## Exercise: adjusting the share of Al replaced by Cu to set the density of states near the Fermi level of TiAl (P4/mmm)

The task is to find the share of Al replaced by Cu at which TiAl (P4/mmm) has a density of states near the Fermi level of 1.00 states/eV per atom, within 0.03 states/eV per atom. The calculations are carried out with PBEsol in VASP. Calculations are possible at 0, 25, 50, 75 and 100 %, but not at any setting in between.

The first run, at 25 %, gives 0.91 states/eV per atom.
That value is too low, but a single run does not show in which direction to move. A second run at 75 % gives 1.12 states/eV per atom.
A linear estimate from the last two runs puts the target at about 46 %. The nearest setting we can use is 50 %, giving 1.07 states/eV per atom.
Between 25 % and 50 % the result passes through 1.00 states/eV per atom, but neither setting gives a value within the tolerance. The nearer one is 50 %, with 1.07 states/eV per atom. On a straight line between the two results, the target would sit at approximately 39 %.